### The phonon-limited electron mobility at 300 K normal to the strained plane of WSe2 (P6_3/mmc) as a function of biaxial strain in the (0001) plane: work so far

We want to find the biaxial strain in the (0001) plane at which the phonon-limited electron mobility at 300 K normal to the strained plane of WSe2 (P6_3/mmc) comes to 0.00 cm²/(V s), to within 1.00 cm²/(V s), using r2SCAN+D3(BJ) calculations in VASP. Mobilities combine HSE06 bands (VASP) with GGA electron–phonon couplings (Quantum ESPRESSO). Only the settings 0, +0.75, +1.5 and +2.25 % are available for runs.

The search begins at 0 %, with a result of 209.59 cm²/(V s).

The first run already used the setting at the end of the range, and its value came out too high. Only settings on one side remain, so the next run used +1.5 %, which gave 3.42 cm²/(V s).

The last step went the right way but not far enough, so the next run is at +2.25 %, further on. It gives 0.45 cm²/(V s).

That meets the target of 0.00 cm²/(V s) within the tolerance, which ends the search after three runs.